Determination of the strain along [1-100] under uniaxial stress at which CaMg2Bi2 (P-3m1) attains a prescribed uniaxial stress

The aim is to find the strain along [1-100] under uniaxial stress that brings the uniaxial stress of CaMg2Bi2 (P-3m1) to −0.318 GPa, within 0.070 GPa. This is done by a sequence of calculations with r2SCAN in VASP. The settings open to calculation are restricted to -1, -0.5, +0.5 and +1 %.

A value of −0.655 GPa results from the first run, at −1 %.

Because the current result is too low and more stretching needs more tensile stress, the search proceeds to +0.5 %. The value found there is 0.325 GPa.

A straight line through the last two runs reaches the target at about −0.48 %. The nearest available setting is −0.5 %, which gives −0.326 GPa.

The tolerance is thereby met, and no further runs are needed.

The complete set of runs discussed above is given in the table that follows, arranged in the order of execution.

```
strain (%),uniaxial stress (GPa)
-1,-0.655
0.5,0.325
-0.5,-0.326
```